This section determines the pressure at which the minimum direct gap of BP (zinc blende) reaches 3.28 eV, within 0.01 eV, using GFN1-xTB calculations in tblite. Runs can be carried out at 0, 5, 10 and 20 GPa, and at no other setting.

The search begins at 10 GPa, where the result is 3.23 eV. As the value falls short of the target and the direction of change is not yet known, a further run at 0 GPa is made. It yields 3.18 eV.

A straight line through the last two runs reaches the target at about 20.0 GPa. The nearest available setting is 20 GPa, which gives 3.28 eV. With the result inside the tolerance, the search is complete after three runs.